For W2MoSi6 (C222), we ask which share of Si replaced by Ge gives a density of 11.08 g/cm³, with a tolerance of 0.10 g/cm³, and answer it with PET-MAD-S 1.6 runs in UPET. Runs can be performed at 0, 16.7, 50, 83.3 and 100 %, but not at any intermediate setting.

At 16.7 %, the first result is 9.23 g/cm³.

This is too low, and one run does not show which way to go, so we try 83.3 %, which gives 10.77 g/cm³.

Fitting a straight line to the last two runs gives about 97 %. Running at 100 %, the nearest setting, yields 11.13 g/cm³.

That result meets the target of 11.08 g/cm³ within the tolerance, and we stop after three runs.